## Which of the crystals of space group Pmmm has the wanted formation energy

Among 10 crystals of space group Pmmm, I searched for one with a formation energy of -1.6407 eV/atom, to within 0.0700 eV/atom, calculating candidates one by one with PBEsol in GPAW.

The candidates and their mean atomic masses, which are already known:

| candidate | mean atomic mass (u) |
|---|---|
| Hg3Sb | 181 |
| TaRu2W | 142 |
| Nb2RuWO8 | 50 |
| Co3Ag | 71 |
| Ta4Si3Ge | 110 |
| Co3Pd | 71 |
| SiGeSnPbO8 | 46 |
| Y2PICl2 | 68 |
| HfPtSi2 | 107 |
| NiPtIrRu | 137 |

For crystals of space group Pmmm, earlier results suggest that the formation energy is mostly higher when the mean atomic mass is higher. I pick the next candidate with this in mind.

I start with NiPtIrRu, which gives 0.1027 eV/atom. Too high, so I move to a lower mean atomic mass and pick SiGeSnPbO8 (46 u). The result is -1.5912 eV/atom. That matches the target of -1.6407 eV/atom, so the search ends here after two runs.